## Searching crystals of space group R3m for a given band gap

Our target is a band gap of 5.93 eV, within 0.07 eV, among 10 crystals of space group R3m. The band gap is calculated one crystal at a time with PBE in VASP 6.6.1. We start from known values. Earlier calculations give the following formation energies:

| candidate | formation energy (eV/atom) |
|---|---|
| Si5Sn3 | 0.16 |
| Be3Cd4Te6Se | -0.35 |
| SiGe3Sn6 | 0.10 |
| GaIn3Bi2As2 | -0.08 |
| Al6GaP7 | -0.60 |
| MgCr4S8 | -0.72 |
| Si2GeSn | 0.13 |
| BaPbSeS | -1.29 |
| Ca2ClF3 | -3.52 |
| LiAlSe2 | -0.97 |

Among crystals of space group R3m, a higher formation energy mostly goes with a smaller band gap, according to earlier results. That helps us pick the next candidate.

Starting with GaIn3Bi2As2, we get 0.00 eV.

The value is too low. Going to a lower formation energy, the next candidate is Ca2ClF3 at -3.52 eV/atom, giving 5.93 eV.

That is within the tolerance, so the search is over.